### Candidates among crystals that contain sulfur for a required volume per atom

Among 14 crystals that contain sulfur, the one with a volume per atom of 24.32 Å³, within 0.30 Å³, was sought. The volume per atom was calculated for one candidate at a time with Stillinger-Weber in LAMMPS.

The following table gives the known mean atomic mass of every candidate.

| candidate | mean atomic mass (u) |
|---|---|
| Zn6Hg2SeS7 (P3m1) | 68.6 |
| Zn2TeS (P6_3mc) | 72.6 |
| Cd3Hg3Te3SeS2 (Cm) | 122.1 |
| CdHg2S3 (Cm) | 101.6 |
| Hg6Te4SeS (C222) | 152.1 |
| Zn2Cd2TeSeS2 (Amm2) | 78.3 |
| Zn3TeS2 (R3) | 64.6 |
| Cd2SeS (Pm) | 84.0 |
| CdHg4S5 (R3m) | 107.5 |
| CdZnS2 (F-43m) | 60.5 |
| Zn3Cd4S7 (Imm2) | 62.2 |
| Cd3TeSeS (Cc) | 96.0 |
| Zn2Cd2TeSe2S (P2) | 84.1 |
| Zn4SeS3 (Pm) | 54.6 |

The selection was guided by earlier results for crystals that contain sulfur, in which a higher mean atomic mass is mostly accompanied by a larger volume per atom.

First, Zn2Cd2TeSeS2 was calculated, yielding a volume per atom of 25.11 Å³.

A crystal with a lower mean atomic mass was needed after this high value, and Zn6Hg2SeS7, at 68.6 u, was calculated, giving 21.47 Å³.

The two most recent results, joined by a straight line, point to a mean atomic mass of roughly 76.2 u. Zn2TeS, with 72.6 u, is the nearest remaining candidate, and its calculation gave 24.28 Å³.

The search was accordingly concluded, this crystal being the one that was looked for.